Exercise: at which pressure does the lattice parameter c of ZrH2 (I4/mmm) reach 4.2293 Å, within 0.0100 Å? Calculations with LDA in ABINIT answer this. We may compute the crystal at 0, 5, 10 and 15 GPa and at no other setting.

A first run at 0 GPa yields 4.3011 Å. Because pressure usually shortens the lattice parameters, a result that is too high calls for 5 GPa next. It gives 4.2242 Å. Close enough to 4.2293 Å, within the tolerance. Done.